Task: find which of 12 crystals of space group Cm has a volume per atom of 11.7 Å³, within 0.4 Å³. Volume per atom calculated one candidate at a time with rev-vdW-DF2 in VASP 6.6.1.

Known mean atomic mass for all candidates:

| candidate | mean atomic mass (u) |
|---|---|
| Al8Te2Se3S3 | 50.26 |
| AlGaBAs3 | 55.38 |
| Ge2Sb4Te7Se | 114.61 |
| Sb4Te2Se3S | 101.12 |
| CuGeO2 | 42.04 |
| Pt3TeSe4S | 117.86 |
| ZrSnS4 | 56.36 |
| GeTe3S | 97.50 |
| Bi3SbTe2Se2S2 | 122.60 |
| Mo4Se7S | 80.72 |
| TiSn2Se3S3 | 68.71 |
| AlGa3Sb2N2 | 63.46 |

Among crystals of space group Cm, those with a higher mean atomic mass have mostly had a larger volume per atom in earlier results, so the search uses mean atomic mass as a guide. Began with Ge2Sb4Te7Se, which gives 30.5 Å³. Too high, so the search moves to a lower mean atomic mass. Al8Te2Se3S3, with 50.26 u, gives 25.5 Å³. Above target, so lower mean atomic mass next: CuGeO2, mean atomic mass 42.04 u, gives 11.7 Å³. This is the crystal sought. Search closed.